Using LDA in VASP, we calculate the minimum direct gap of 11 crystals of space group I-4m2 one by one until one reaches 1.8 eV, within 0.1 eV. The crystal structures were relaxed beforehand with PBEsol, a different method from the one used for the values here.

Each candidate's mean atomic mass is known from the start and appears in the following table.

```
candidate    mean atomic mass (u)
Y2GeS4                       54.1
LiLaNb2O7                    40.3
HfSi2SnO8                    40.1
MgPb4Te3Se2                 139.4
MgZn4Te3Se2                  82.7
ZnCd2SeS2                    72.2
AlIn2P3                      58.3
LaNb2InO7                    50.1
MgCd4Te3Se2                 101.5
LaNbSi2O8                    34.7
Al3As2P                      43.6
```

For crystals of space group I-4m2, previous results suggest a simple guide: where the mean atomic mass is higher, the minimum direct gap is mostly smaller. The candidates are picked with this in mind.

For MgCd4Te3Se2, the first candidate, the calculated minimum direct gap is 0.6 eV. That is too low, so the next candidate has a lower mean atomic mass: LaNb2InO7, with 50.1 u. It gives 1.0 eV. The value is too low. A lower mean atomic mass should help, so LaNbSi2O8 (34.7 u) is next. Its result is 2.4 eV. A linear estimate through the last two results gives a mean atomic mass of about 41.3 u. Next is LiLaNb2O7, with 40.3 u, the closest among the remaining candidates. The result is 1.8 eV. This crystal meets the target of 1.8 eV, and the search stops after four runs.